At which biaxial strain in the (10-10) plane does the density of Ni3Mo2P (P6_3/mmc) reach 9.54 g/cm³, to within 0.01 g/cm³? Calculations with PBEsol in VASP are used to find out. A run may be requested at -2.25, -1.5, -0.75 and 0 %, but not at any other setting.

The search starts at 0 %. The result there is 9.46 g/cm³. So far the result is too low. Given that stretching a crystal usually lowers its density, the setting on the side indicated is −0.75 %, and it yields 9.55 g/cm³. This is within the tolerance of the target, and the search is complete. An interpolation between the runs puts the point of exactly 9.54 g/cm³ at roughly −0.667 %.